Tuning the transverse strain of GaIn2SbAs2 (P3m1) by strain along [0001] under uniaxial stress

At what strain along [0001] under uniaxial stress does GaIn2SbAs2 (P3m1) have a transverse strain of -0.400 %, within 0.040 %? PBEsol runs in VASP 6.6.1 are used to find out. The available settings are -1.6, -0.8, +0.8 and +1.6 %, and nothing in between can be run.

A first calculation at -1.6 % returns 0.422 %. Because a crystal that is stretched in one direction usually shrinks across it, a value that is too high calls for a move toward +0.8 %. There the result is -0.201 %.

Drawing a straight line through the last two results puts the target at about +1.57 %. The run at +1.6 %, the nearest setting, gives -0.399 %. Here the search ends, since the result is within the tolerance.